The aim here is to find the strain along [001] under uniaxial stress at which the band gap of Ta3NbO10 (Pmm2) reaches 2.275 eV, within 0.008 eV. This is done with calculations using r2SCAN in VASP. It should be kept in mind that runs are possible only at 0, +1.5, +3 and +4.5 %.

The search starts at 0 %, where the result is 2.226 eV.

Since the first result was too low and it came from the setting at the very end of the range, the search had to move in the only direction left. This led to +1.5 %, which gave 2.273 eV.

This is within the tolerance of the target, so the search ends here.